Task: find the biaxial strain in the (0001) plane at which the mean nearest-neighbour distance of WSe2 (P6_3/mmc) reaches 2.5176 Å within 0.0010 Å, using PET-OMAD-S+D3(BJ) calculations in UPET. Only the settings -2.4, -1.2, 0, +1.2 and +2.4 % are available for runs.

The first run, at −2.4 %, gives 2.4969 Å.

The value is too low. Since stretching a crystal usually moves its atoms apart, the next setting is −1.2 %, which gives 2.5034 Å.

Drawing a straight line through the last two results gives roughly +1.4 %. The closest setting, +1.2 %, yields 2.5182 Å.

This matches 2.5176 Å within the tolerance. The search ends after three runs.